## Setting the Grüneisen parameter of Ru (hcp) by means of pressure

The target is a Grüneisen parameter of 2.089 for Ru (hcp), with a tolerance of 0.004. The setting varied is the pressure. Each run uses PBEsol in VASP 6.6.1. Calculations are available only at 0, 3, 6 and 9 GPa.

Run 1 is at 9 GPa and gives 2.009. The first run used an extreme setting. Its value was too low. Only settings on one side remain. The next run uses 3 GPa. It gives 2.059. The straight line through the last two points gives -0.6 GPa. The nearest possible setting is 0 GPa. There the value is 2.089. The tolerance is met. The search took three runs in total.